This search looks for an ionisation energy of 3.99 eV, within 0.20 eV, among 10 films with (110) faces. Each candidate is calculated in turn, using r2SCAN+D3(BJ)-ATM in the unnamed plane-wave code. The table lists the band gap of each candidate from earlier calculations.

| candidate | crystal structure | film | band gap (eV) |
|---|---|---|---|
| Ca2Ge3O8(110) | C2/m | 10.3 Å | 3.756 |
| YSc4InN6(110) | – | 9 Å, In at the surface | 0.872 |
| AlCuSe2(110) | I-42d | 4.0 Å | 2.942 |
| K2NaAlF6(110) | Fm-3m | 8.6 Å | 6.318 |
| Sr2ZnAsP(110) | Cmc2_1 | 16.3 Å | 1.050 |
| MoO2(110) | fluorite | 8.7 Å | 0.811 |
| Bi2SeO6(110) | Ccce | 5.3 Å | 3.516 |
| ZrO2(110) | P2_1/c | 10.9 Å | 4.227 |
| ThSiO4(110) | I4_1/amd | 10.1 Å | 4.743 |
| ThCl4(110) | I4_1/amd | 17.9 Å | 4.104 |

In earlier results for films with (110) faces, the band gap and the ionisation energy mostly rise together. A larger band gap points to a higher ionisation energy. This guides the search.

The first candidate is ZrO2(110). Its ionisation energy comes out as 6.08 eV. This is too high. So a crystal with a smaller band gap is next: AlCuSe2(110), with 2.942 eV. It gives 6.03 eV. Too high. We pick a candidate with a smaller band gap, Sr2ZnAsP(110) (1.050 eV). The result is 2.73 eV. After three runs, the search stopped without a hit. The expected range for the band gap is 1.050 eV to 2.942 eV. This follows from the results and the rule used to pick candidates. No untried candidate is inside this range. The best result was 2.73 eV, for Sr2ZnAsP(110).